This search looked for the share of Ga replaced by In at which Al5Ga3Sb4As4 (Cm) had a lattice parameter c of 8.6828 Å, within 0.0100 Å. All runs used HISS+SOC in the unnamed code. Calculations were possible only at 0, 33.3, 66.7 and 100 %, so the search was restricted to these settings.

The search began with a run at 33.3 % and a result of 8.5217 Å. Because the value was too low and one run could not tell the direction, the next run was placed at 100 %. It gave 8.6769 Å. That result was close enough to 8.6828 Å, so the search stopped after two runs.